### Finding the strain along [100] under uniaxial stress that gives AlGa3AsP3 (Amm2) a wanted mean nearest-neighbour distance

Question: at what strain along [100] under uniaxial stress is the mean nearest-neighbour distance of AlGa3AsP3 (Amm2) equal to 2.4156 Å, within 0.0001 Å? Method: GFN1-xTB calculations with tblite. Only the settings -2.4, -1.2, 0, +1.2 and +2.4 % are available for runs.

At +2.4 %, the first result is 2.4159 Å.

The current value is too high. Since stretching a crystal usually moves its atoms apart, we choose +1.2 %, and the result is 2.4156 Å. The result is within the tolerance, so no more runs are needed. The search took two runs.